We calculate the effective electron mass of 9 crystals that contain germanium one after the other with PBEsol in PySCF 2.15.1, until a value lies within 0.01 mₑ of 0.38 mₑ. Before the property calculations, each structure was relaxed with r2SCAN.

Values of minimum direct gap from earlier calculations are available for all candidates and are shown in the following table.

\begin{tabular}{lrr}
\hline
candidate & structure & minimum direct gap (eV) \\
\hline
TaIrGe & half-Heusler & 1.6 \\
CsGeBr3 & cubic perovskite & 0.4 \\
CsGeI3 & cubic perovskite & 0.4 \\
Sr2HfGeO6 & Fm-3m & 4.5 \\
AlGeP & P3m1 & 1.0 \\
CsGeI2Br & P4/mmm & 0.4 \\
CsGeCl3 & cubic perovskite & 0.7 \\
GeC & P6\_3mc & 3.4 \\
SiGe4SnN8 & Pm & 2.0 \\
\hline
\end{tabular}

For crystals that contain germanium, earlier results indicate that the effective electron mass is mostly larger where the minimum direct gap is larger. The choice of candidates follows this trend. The first candidate is CsGeCl3, with an effective electron mass of 0.15 mₑ. That is too low, so a crystal with a larger minimum direct gap comes next: GeC, with a minimum direct gap of 3.4 eV. It gives 0.34 mₑ. Since the value is below the target, the next candidate has a larger minimum direct gap: Sr2HfGeO6 at 4.5 eV, giving 0.37 mₑ. With this result the crystal in question is found, after three runs.